**Finding the biaxial strain in the (001) plane that gives W3MoSi7Ge (Cm) its target mean nearest-neighbour distance**

This memo tracks a search: for W3MoSi7Ge (Cm), what biaxial strain in the (001) plane brings the mean nearest-neighbour distance to 2.6130 Å within 0.0020 Å? Each run uses PET-MAD-S 1.6 in UPET 0.3.1. Keep in mind that the calculations can only be done at -1.2, 0, +1.2 and +2.4 %.

The first run, at 0 %, gives 2.5920 Å.
So far the result is too low. We know that stretching a crystal usually moves its atoms apart, so that points to +1.2 % as the next setting. It gives 2.6040 Å.
From the last two runs, a linear estimate lands at about +2.1 %. The closest setting we can use is +2.4 %. Result: 2.6140 Å.
Close enough to the target of 2.6130 Å, so we are done after three runs.